Search over strain along [1-100] under uniaxial stress for a target density in HfSiC2 (P3m1)

We looked for the strain along [1-100] under uniaxial stress at which HfSiC2 (P3m1) has a density of 7.175 g/cm³, to within 0.004 g/cm³, using PET-OMat-S in UPET. Only the settings 0, +1, +2 and +3 % were available for the runs.

The first run, at +1 %, gave 7.147 g/cm³. Because stretching a crystal usually lowers its density and the last result was too low, the next setting followed directly: 0 %. Its run gave 7.175 g/cm³. The value was within the tolerance, so we stopped after two runs.